# Selecting from films that contain yttrium by ionisation energy

Among 11 films that contain yttrium, we look for one with an ionisation energy of 7.360 eV within 0.100 eV. HSE06@PBE calculations in GPAW handle one candidate after the other. We take the crystal structures from relaxations carried out with r2SCAN. Each candidate already has a band gap from earlier calculations. The table collects these values.

| candidate | crystal structure | film | band gap (eV) |
|---|---|---|---|
| YNbO4(001) | P2/c | 7.9 Å | 5.62 |
| YAl2N3(100) | P2_1/m | 11.1 Å | 0.73 |
| YTlS2(11-20) | R-3m | 4.0 Å | 3.37 |
| RbYS2(11-20) | R-3m | 8.2 Å | 3.61 |
| YAuO2(10-10) | P6_3/mmc | 9.2 Å | 3.39 |
| KYS2(11-20) | R-3m | 6.1 Å | 3.04 |
| YGaIn2N4(010) | Cm | 8.9 Å | 1.57 |
| Y2Si2O7(010) | P2_1/c | 5.4 Å | 5.41 |
| YTeCl(11-20) | P6_3mc | 8.5 Å | 2.78 |
| YOF(100) | P4/nmm | 5.7 Å | 4.79 |
| LaYO3(10-10) | R32 | 3.5 Å | 4.58 |

Among films that contain yttrium, a larger band gap mostly goes with a higher ionisation energy, according to earlier results. The search uses this to pick candidates. We start with RbYS2(11-20), whose ionisation energy comes out as 5.189 eV. The result falls short of the target. We pick YNbO4(001), with a larger band gap of 5.62 eV, and obtain 8.374 eV. A linear estimate through the last two results gives a band gap of about 4.98 eV for the target. YOF(100), at 4.79 eV, comes closest among those left and yields 5.916 eV. From a straight line through the last two points, the target lies at a band gap near 5.28 eV. The nearest remaining crystal, Y2Si2O7(010) at 5.41 eV, returns 7.423 eV. With this result inside the tolerance, the search is complete.